A search among crystals of space group Amm2 for a given minimum optical phonon frequency

We calculate the minimum optical phonon frequency of 8 crystals of space group Amm2 one after the other with PET-OMAD-S in UPET, until a value lies within 4.00 cm⁻¹ of 89.00 cm⁻¹. Earlier calculations already provide the bulk modulus for each candidate. These values are:

```
candidate    bulk modulus (GPa)
Si7C                      100.0
Mg3B5C                    163.4
Mg3ZnTeSe2S                46.7
TiNbCu4                   153.3
Ca2GaIn                    34.2
HfTi3Si8                  132.4
Zr2GaBi                    99.7
NbW2CN2                   342.1
```

Earlier results show a trend for crystals of space group Amm2. Those whose bulk modulus is higher mostly have a higher minimum optical phonon frequency, and this guides the selection.

We start with Zr2GaBi: 52.26 cm⁻¹. The result falls short of the target. Moving to a higher bulk modulus, we take Mg3B5C (163.4 GPa), which gives 214.16 cm⁻¹. Linear estimate from the last two results: a bulk modulus of about 114.2 GPa. Nearest remaining candidate: Si7C (100.0 GPa). Result: 66.09 cm⁻¹. Joining the last two results by a straight line gives a bulk modulus of roughly 109.8 GPa. Among those left, HfTi3Si8 is nearest at 132.4 GPa. It yields 154.58 cm⁻¹. With four runs completed, the results and the guiding rule narrow the bulk modulus of the wanted crystal to the range from 100.0 GPa to 132.4 GPa. The candidate list contains no untried crystal in this range, so the search ends here. The nearest result was 66.09 cm⁻¹, for Si7C.